Among 10 crystals of space group Imm2, an electronic permittivity of 4.356, within 0.300, is sought. Each candidate is calculated in turn with PBEsol in VASP 6.6.1.

For each candidate, the band gap from earlier calculations is:

```
candidate,band gap (eV)
Al2BSbAs2,0.73
SrSc2TiO6,2.76
ZrHfSi2O8,3.01
CaSc2TiO6,2.80
LaLuAl2O6,4.36
BeCd2SeS2,1.54
BaSc2TiO6,2.74
Na5LiS3,2.57
NaLiC2,3.33
AlGaInP3,1.42
```

Within crystals of space group Imm2, earlier results show band gap and electronic permittivity mostly moving in opposite directions, a larger band gap with a lower electronic permittivity. This guides the search.

CaSc2TiO6 is calculated first and gives 4.729.

This is too high, so the next candidate has a larger band gap: ZrHfSi2O8, with 3.01 eV. It gives 4.498.

This is within the tolerance, and the search stops at this crystal after two runs.